Suppose we want a crystal with a refractive index of 2.54, give or take 0.04, among 14 crystals of space group P-43m that contain sulfur. We calculate the refractive index of the candidates one by one with PBEsol, using Quantum ESPRESSO.

Earlier calculations already give the band gap of each candidate, as listed in the following table.

| candidate | band gap (eV) |
|---|---|
| NbCu3S4 | 1.6 |
| K4SnS4 | 1.9 |
| Mg3CdS4 | 2.6 |
| Na3NbS4 | 2.9 |
| K3Li5S4 | 2.7 |
| VCu3S4 | 1.0 |
| Cs4SeS4 | 1.5 |
| Be4SeS3 | 2.4 |
| Be4Se3S | 2.4 |
| Zn4Se3S | 1.4 |
| TaCu3S4 | 1.9 |
| K7LiS4 | 2.3 |
| Li3NbS4 | 2.8 |
| Zn4SeS3 | 1.8 |

To choose among the candidates, we relied on a trend seen in earlier results for crystals of space group P-43m that contain sulfur: a larger band gap mostly goes with a lower refractive index.

We start with Na3NbS4. Its refractive index is 1.54. Since we are below the target, we look for a smaller band gap. For Zn4Se3S it is 1.4 eV, and the result is 2.67. If the result changes linearly with the band gap through the last two points, the target lies at about 1.6 eV. We therefore take NbCu3S4, whose band gap of 1.6 eV is the closest left, and get 2.62. That is too high. The next candidate should have a larger band gap, so we choose K4SnS4, with 1.9 eV, and obtain 1.92. That lies below the target, so we move to Zn4SeS3, which has a smaller band gap of 1.8 eV. The calculation gives 2.53. That matches the target of 2.54, and so this crystal is the one sought. The search took five runs in total.